The question is which of 10 crystals that contain niobium has a mean nearest-neighbour distance of 2.59 Å, within 0.02 Å. The mean nearest-neighbour distance is calculated with PBE in GPAW, one candidate after the other. Each candidate's mean atomic mass is already known. It is listed below.

| candidate | mean atomic mass (u) |
|---|---|
| Ta3NbC4 (Pmm2) | 85 |
| ZrHfNb3CN4 (Imm2) | 62 |
| Nb2SiC (Pmmn) | 56 |
| NbW (Cmme) | 138 |
| Zr2NbN3 (P-3m1) | 53 |
| TaNbAs2O10 (P4mm) | 42 |
| TiNbVN3 (C2/m) | 39 |
| YNbO4 (Cmmm) | 41 |
| Ta4Nb4As3P5 (Pm) | 92 |
| TaNbN2 (Imm2) | 75 |

The search relies on a rule for crystals that contain niobium. From earlier results, those with a higher mean atomic mass mostly show a larger mean nearest-neighbour distance. We start with TiNbVN3. It gives 2.08 Å. This falls short. The next candidate, Ta4Nb4As3P5, has a higher mean atomic mass of 92 u. Its result is 2.55 Å. Below the target, so we move to a higher mean atomic mass. NbW has 138 u and gives 2.76 Å. After three runs, the search stopped without a hit. The expected range for the mean atomic mass is 92 u to 138 u. This follows from the results and the rule used to pick candidates. No untried candidate is inside this range. The best result was 2.55 Å, for Ta4Nb4As3P5.